Among 15 sheets that contain oxygen, the crystal with a maximum atomic spin moment of 0.728 μB, within 0.100 μB, was searched for by calculating candidates individually with PBE+D3(BJ) in VASP 6.6.1. The density of states near the Fermi level of each candidate, as obtained in earlier calculations, appears in the table below.

```json
[
  {"candidate": "VMn3O8", "form": "2 layers", "DOS within 0.2 eV of the Fermi level (states/eV per atom)": 0.29},
  {"candidate": "VBrO", "form": "2 layers", "DOS within 0.2 eV of the Fermi level (states/eV per atom)": 0.77},
  {"candidate": "CoSO", "form": "2 layers", "DOS within 0.2 eV of the Fermi level (states/eV per atom)": 1.17},
  {"candidate": "VClO", "form": "2 layers", "DOS within 0.2 eV of the Fermi level (states/eV per atom)": 0.74},
  {"candidate": "VBrClO", "form": "3 layers", "DOS within 0.2 eV of the Fermi level (states/eV per atom)": 0.35},
  {"candidate": "CoO2", "form": "single layer", "DOS within 0.2 eV of the Fermi level (states/eV per atom)": 0.72},
  {"candidate": "V2CO2", "form": "2 layers", "DOS within 0.2 eV of the Fermi level (states/eV per atom)": 0.77},
  {"candidate": "CrCo3O8", "form": "2 layers", "DOS within 0.2 eV of the Fermi level (states/eV per atom)": 0.76},
  {"candidate": "MnCo2O6", "form": "single layer", "DOS within 0.2 eV of the Fermi level (states/eV per atom)": 0.74},
  {"candidate": "FeCoO4", "form": "single layer", "DOS within 0.2 eV of the Fermi level (states/eV per atom)": 0.58},
  {"candidate": "Mn3CrO8", "form": "single layer", "DOS within 0.2 eV of the Fermi level (states/eV per atom)": 0.33},
  {"candidate": "CrNiO4", "form": "2 layers", "DOS within 0.2 eV of the Fermi level (states/eV per atom)": 0.44},
  {"candidate": "CoNiO4", "form": "3 layers", "DOS within 0.2 eV of the Fermi level (states/eV per atom)": 0.46},
  {"candidate": "Mn2FeO6", "form": "single layer", "DOS within 0.2 eV of the Fermi level (states/eV per atom)": 0.55},
  {"candidate": "Ca2FeClO3", "form": "2 layers", "DOS within 0.2 eV of the Fermi level (states/eV per atom)": 0.36}
]
```

Earlier data for sheets that contain oxygen suggest that the density of states near the Fermi level and the maximum atomic spin moment vary in opposite directions: where the density of states near the Fermi level is higher, the maximum atomic spin moment is mostly smaller. The choice of candidates followed this pattern.

1. For the first candidate, V2CO2, the calculation gave 0.416 μB.
2. With the result below the target, the search moved to CoO2, whose density of states near the Fermi level is lower at 0.72 states/eV per atom, and obtained 0.765 μB.

This crystal thus satisfies the target of 0.728 μB and concludes the search.